How the biaxial strain in the (11-20) plane was adjusted to set the volume per atom of SiC (R3m)

Our goal was a volume per atom of 10.413 Å³, within 0.050 Å³, for SiC (R3m). The question was which biaxial strain in the (11-20) plane gave this, and we found out by calculation with MACE-MPA-0 in MACE. We could only run calculations at -3, -1.5, 0, +1.5 and +3 %, so we limited the search to these settings.

The first run, at 0 %, gave 10.564 Å³. We were too high at this stage. Since stretching a crystal usually gives it more volume, we moved to −3 %, on the side that should correct this. That run gave 10.092 Å³.

From the last two points, a straight line gave about −1.0 % for the target. The nearest available setting was −1.5 %. It gave 10.323 Å³. We had run out of settings to try. The two neighbouring settings −1.5 % and 0 % bracketed the target of 10.413 Å³, yet both missed the tolerance. Of the two, −1.5 % came closer, giving 10.323 Å³. A linear estimate between them put the target at roughly −0.9 %.